Calculations with mBJ in VASP were used to find the biaxial strain in the (0001) plane at which BN (P6_3/mmc) has a minimum direct gap of 5.533 eV, within 0.010 eV. Before these calculations, the structures were relaxed with rev-vdW-DF2. Calculations are restricted to the settings -3, -2, -1 and 0 %, and no others can be run.

A value of 5.354 eV was obtained from the first run, at 0 %.

Since the first run already used an extreme setting and its value came out too low, the search could only continue in one direction. The next run was made at -2 %, which gave 5.536 eV.

With this result the target of 5.533 eV is reached within the tolerance, and the search was ended after two runs.